For CeO2 (fluorite), the biaxial strain in the (001) plane was sought at which the minimum direct gap equals 2.079 eV, within 0.008 eV. The answer was obtained from mBJ calculations in VASP 6.6.1. The crystal structures had been relaxed with r2SCAN before these calculations were made. Calculations are restricted to the settings 0, +0.75, +1.5 and +2.25 %, and no others can be run.

The first run, at 0 %, gave 2.123 eV. Since the first run already used an extreme setting and its value came out too high, the search could only continue in one direction. The next run was made at +1.5 %, which gave 2.017 eV. A linear estimate from the last two runs puts the target at about +0.62 %, so the nearest setting available, +0.75 %, was used next. It gave 2.076 eV. This lies within the tolerance, and the search was stopped after three runs.